This search looks among 11 films that contain boron for a minimum direct gap of 0.7 eV within 0.1 eV. Each candidate is calculated in turn with PBEsol in VASP. Each candidate's mean nearest-neighbour distance, taken from earlier calculations, appears in the following table.

```
candidate	crystal structure	film	mean nearest-neighbour distance (Å)
TaBO4(110)	I4_1/amd	6.6 Å	1.577
GaBSbAs(11-20)	R3m	3.8 Å	2.156
In2BSb3(100)	Imm2	8.4 Å	2.446
Al2BAs3(010)	Imm2	17.1 Å	2.221
GaB2N3(100)	Imm2	6.8 Å	1.581
B4PN3(010)	Cm	6.5 Å	1.522
Zn2AgBO4(100)	I-42m	9.5 Å	1.695
Al5B2N7(110)	–	11 Å, B at the surface	1.742
GaBSbN(11-20)	P3m1	3.4 Å	1.728
InBAsP(100)	Pmn2_1	7.4 Å	2.107
BN(10-10)	wurtzite	11.0 Å	1.510
```

Guiding the choice is a rule from earlier results for films that contain boron: as mean nearest-neighbour distance rises, minimum direct gap mostly falls.

A first calculation on GaBSbAs(11-20) yields 1.3 eV. Since the result is too high, Al2BAs3(010) is chosen next for its larger mean nearest-neighbour distance of 2.221 Å, and it gives 0.7 eV. With this result the crystal that was looked for has been found.